Using PBEsol in VASP 6.6.1, the mean nearest-neighbour distance was calculated for one candidate at a time, to find which of 16 crystals that contain thallium reaches 2.3509 Å, within 0.0500 Å. Below are the candidates with their mean atomic mass, a property known in advance.

```
candidate           structure  mean atomic mass (u)
NaTlF2                   R-3m                  66.3
TaNbTl2S5O               Pmmm                  85.9
MgTlBi                 P4/nmm                 145.9
Tl4NiPtH4              P4/mmm                 107.5
Ga2Tl2Te3Se              Cmmm                 126.2
HfAlTlBi2               P-4m2                 165.6
BaTlSiH                  P3m1                  92.7
Zr2TlC               P6_3/mmc                  99.7
CsKTlAgCl6             P4/nmm                  69.7
TlAgSe2                  P3m1                 117.5
TlPbBr3      cubic perovskite                 130.3
NbTlO3                   Pbcm                  69.1
AlGa3TlP5                 R3m                  59.5
TlCl                CsCl type                 119.9
TlSbI4                   Cmmm                 139.0
Tl6Mo                   Fm-3m                 188.9
```

Among crystals that contain thallium, a higher mean atomic mass has mostly gone with a larger mean nearest-neighbour distance in earlier results, and the search uses this.

1. First in line is CsKTlAgCl6. Its mean nearest-neighbour distance is 2.8027 Å.
2. Above the target, so the search turns to a lower mean atomic mass. For AlGa3TlP5, with a mean atomic mass of 59.5 u, the result is 2.3741 Å.

This crystal meets the target of 2.3509 Å and is the one we wanted. The search took two runs.